For Ga2In2Se3S (P3m1), the biaxial strain in the (0001) plane giving a minimum direct gap of 0.71 eV, within 0.01 eV, was sought. The runs used PBE+D3(BJ) in VASP 6.6.1. Runs were available for -1.5, -1, -0.5 and 0 %, and only for these.

At 0 %, the starting point, the result was 0.43 eV. The value from the first run was too low. That run had used an extreme setting, so all remaining settings lay on one side of it, and -0.5 % came next, giving 0.52 eV. Taking a straight line through the previous two runs, the target lay at about -1.56 %. -1.5 % was the nearest setting available and gave 0.71 eV. The result lay within the tolerance of the target, so no further runs were made.

The following table records every run in the order it was made.

```
strain (%)  minimum direct gap (eV)
0                              0.43
-0.5                           0.52
-1.5                           0.71
```